**Selecting among crystals of space group P-6m2 that contain germanium by mean nearest-neighbour distance**

There are 10 crystals of space group P-6m2 that contain germanium to choose from. The aim is a mean nearest-neighbour distance of 2.4256 Å, within 0.0200 Å. Candidates are calculated one after the other with PET-OMAD-S in UPET. For every candidate, the mean atomic mass is known beforehand. The following table gives it.

```
candidate   mean atomic mass (u)
CdGeAs4P2                  68.33
Sc2CuGeN4                  35.26
CaAlGe                     46.56
V6GeSn                     62.12
CaHgGeSb2                 111.36
La2AgPtGe2                121.00
SrAlGe                     62.41
Si3Ge                      39.22
Cd3Ge3B2C2                 60.08
BaAlGe                     78.98
```

Within crystals of space group P-6m2 that contain germanium, crystals with a higher mean atomic mass mostly show a larger mean nearest-neighbour distance. This comes from earlier results. It guides which candidate we try.

The first candidate is SrAlGe. Its mean nearest-neighbour distance comes out at 2.7816 Å. This result is too high. A crystal with a lower mean atomic mass is tried next. That is Sc2CuGeN4, with a mean atomic mass of 35.26 u. It gives 2.0053 Å. Drawing a straight line through the two latest results gives a mean atomic mass of about 49.96 u. The nearest candidate left is CaAlGe, with a mean atomic mass of 46.56 u. Its result is 2.7123 Å. The last two results define a straight line. That line reaches the target at a mean atomic mass of about 41.98 u. Of the candidates left, Si3Ge is nearest (39.22 u). It yields 2.3642 Å. The guiding rule and the results so far point to a mean atomic mass between 39.22 u and 46.56 u. Among the untried candidates, none falls in this interval. The search therefore ends here. Of all the results, Si3Ge's value of 2.3642 Å came closest.